### Thickness of a film with (010) faces as a means of fixing the band gap of MgZnCd2S4 (Cm)

Target: a band gap of 2.40 eV ± 0.03 eV for MgZnCd2S4 (Cm). Parameter varied: thickness of a film with (010) faces. Method: PBEsol+D3, SIESTA 5.4.2. Before these calculations, all structures were relaxed with PBEsol. The protocol allows calculations at 4, 6, 8 and 10 Å and at no intermediate or further settings.

An initial run at 4 Å returns 3.06 eV. The first run used an end setting of the range and its result was too high, so only settings on one side remain. The next is 8 Å, which gives 2.54 eV.

The change was in the right sense but too small. A run further along, at 10 Å, yields 2.38 eV. At 10 Å, with 2.38 eV, the target is met. The search took three runs.